The goal is a formation energy of -0.77 eV/atom, within 0.09 eV/atom, among 9 crystals that contain barium. We calculate candidates one by one with PBE in Quantum ESPRESSO.

Previous calculations supply the volume per atom for all candidates. We list them here.

| candidate | structure | volume per atom (Å³) |
|---|---|---|
| Ba2SrSn4PbO12 | I4/mmm | 14.20 |
| Ba2ScVN4 | P4mm | 16.50 |
| Ba3BiN | P6_3/mmc | 35.05 |
| Ba2CoNiTe4 | P4mm | 29.46 |
| BaSnB2O6 | R-3 | 13.25 |
| BaSrHf2S6 | P-6m2 | 25.08 |
| BaCdF4 | P4/mmm | 16.97 |
| BaSrZrTiO6 | Pmm2 | 13.93 |
| BaPd2As2 | I4/mmm | 21.89 |

For crystals that contain barium, earlier results link a larger volume per atom to a higher formation energy in most cases, and we pick candidates accordingly.

The first candidate is Ba2ScVN4, and its formation energy comes out as -1.08 eV/atom.

We need a higher result, so we take BaCdF4, with a larger volume per atom of 16.97 Å³. The calculation gives -2.96 eV/atom.

Contrary to the rule of thumb, the value for BaCdF4 lies further off, so the volume per atom is not the whole story. We need a higher result, so we take Ba3BiN, with a larger volume per atom of 35.05 Å³. The calculation gives -0.82 eV/atom.

The search therefore ends with this crystal as the one we are looking for.